# Finding the biaxial strain in the (0001) plane that gives TaSiC2 (P6_3mc) a wanted volume per atom

We want the volume per atom of TaSiC2 (P6_3mc) to come to 12.573 Å³, within 0.030 Å³, by changing the biaxial strain in the (0001) plane. Calculations with PBEsol in GPAW show when it does. The choice is limited to 0, +1.2, +2.4 and +3.6 %, the only settings at which runs can be made.

The search begins at +3.6 %, which gives 12.734 Å³. The current value is too high. Since stretching a crystal usually gives it more volume, we choose +2.4 %, and the result is 12.570 Å³. This is within the tolerance, so the search stops here. Between the runs, exactly 12.573 Å³ would lie at about +2.42 %, by interpolation.